## Finding the thickness of a film with (10-10) faces that gives AlN (wurtzite) the wanted band gap

The question here is at which thickness of a film with (10-10) faces the band gap of AlN (wurtzite) reaches 4.03 eV, within 0.01 eV. Calculations with HSE06@PBE in GPAW 26.7.0 are used to answer it. All calculations used structures that had been relaxed beforehand with PBEsol. Only the settings 8.1, 10.8, 13.5 and 16.2 Å can be used for the calculations.

The first run, at 10.8 Å, gives 3.94 eV.

The value is below the target. With only one run it is not yet clear which direction raises it, so the next run is at 13.5 Å, which gives 4.01 eV.

That step was in the right direction but too short. We go further, to 16.2 Å, which gives 4.04 eV.

That result is close enough to 4.03 eV, and the search stops.